### Picking out one of the crystals that contain niobium by its longitudinal speed of sound

Among 12 crystals that contain niobium, we look for one with a longitudinal speed of sound of 5.9 km/s, within 0.1 km/s. We calculate candidates one by one with r2SCAN+rVV10 in VASP.

The table lists the mean nearest-neighbour distance of every candidate, taken from earlier calculations.

```
candidate         structure  mean nearest-neighbour distance (Å)
Nb3Pt                 Pm-3n                               2.6685
RbNbO3     cubic perovskite                               2.1826
Nb3Au                 Pm-3n                               2.6909
KNbO3      cubic perovskite                               2.1587
NbC               rock salt                               2.2509
NbB2                 P6/mmm                               2.0145
NbRu3            Cu3Au type                               2.7337
Hf3NbO8               Pm-3m                               2.1681
Nb6AuPt                Pm-3                               2.6499
NbFeSb         half-Heusler                               2.5596
NbO                   Pm-3m                               2.1048
NbIr3            Cu3Au type                               2.7620
```

For crystals that contain niobium, earlier results link a larger mean nearest-neighbour distance to a lower longitudinal speed of sound in most cases. We let this steer the search.

1. First we calculate NbRu3, which gives a longitudinal speed of sound of 6.5 km/s.
2. That is too high, so we turn to a crystal with a larger mean nearest-neighbour distance: NbIr3, with 2.7620 Å. It gives 5.9 km/s.

This crystal meets the requirement, and we end the search.